Effective electron mass among crystals that contain magnesium

Using PBE in the unnamed code, the effective electron mass of 12 crystals that contain magnesium is calculated one candidate at a time until one lies within 0.010 mₑ of 0.126 mₑ. The band gap of each candidate, known from earlier calculations, is listed below.

| candidate | structure | band gap (eV) |
|---|---|---|
| MgZnSi2O6 | R3 | 4.350 |
| Mg2Zn2Cd2Se5S | P3m1 | 1.025 |
| MgZnCdHgSe4 | Aem2 | 0.626 |
| Mg5HgSe2S4 | Cm | 1.557 |
| Na4MgTe2Cl2 | I4/mmm | 0.727 |
| MgWO4 | I4_1/amd | 4.506 |
| MgZn6O7 | C2/m | 1.088 |
| Ca3Mg3N4 | P2/m | 0.347 |
| Mg3AlGaO6 | R3m | 2.907 |
| MgZnAl3InO8 | Cm | 2.585 |
| MgGeN2 | Pna2_1 | 2.613 |
| Mg2Zn3CdO6 | P31m | 1.236 |

Earlier results for crystals that contain magnesium show that those with a larger band gap mostly have a larger effective electron mass. This trend guides the choice of candidates. A first calculation for MgWO4 gives 1.814 mₑ. The result exceeds the target. The next candidate therefore has a smaller band gap: Ca3Mg3N4 (0.347 eV), which gives 0.135 mₑ. This result lies within the tolerance, so this crystal is the one looked for.